We look for the biaxial strain in the (111) plane at which the volume per atom of Ni3Ge (Cu3Au type) equals 10.245 Å³, allowing a tolerance of 0.030 Å³. The answer comes from calculations with LDA in SIESTA. Calculations are available only at the following settings: -4.5, -3, -1.5 and 0 %.

Run one is made at -4.5 %. It gives 10.030 Å³.

Because stretching a crystal usually gives it more volume, a result that is too low tells us which side to search on. The next run uses -3 % and gives 10.239 Å³.

With 10.239 Å³ at -3 %, the target is met, and we stop after two runs.